Which of 13 crystals of space group Fm-3m has a band gap of 7.51 eV, within 0.30 eV? Candidates are calculated one after another with vdW-DF-cx in SIESTA 5.4.2.

Known values of the formation energy from earlier calculations are collected for all candidates here.

| candidate | formation energy (eV/atom) |
|---|---|
| K2AgPdF6 | -2.130 |
| NiCu6Pt | -0.033 |
| CaSnF6 | -3.046 |
| Cu6PtAs | -0.025 |
| CaZrF6 | -3.934 |
| AgW3 | 0.675 |
| Cu6PdPt | -0.115 |
| CaHfF6 | -3.972 |
| LaMg3 | -0.116 |
| Ba2HfTiO6 | -3.670 |
| CaTiF6 | -3.766 |
| K3LaBr6 | -2.070 |
| CaSiF6 | -3.477 |

In earlier results for crystals of space group Fm-3m, crystals whose formation energy is higher mostly had a smaller band gap. The search follows this rule within the family. Starting with Cu6PdPt gives 0.00 eV. Since the result falls short of the target, CaHfF6 follows, its formation energy being lower at -3.972 eV/atom. The result is 7.50 eV. That value meets the target of 7.51 eV, so this crystal is the one looked for.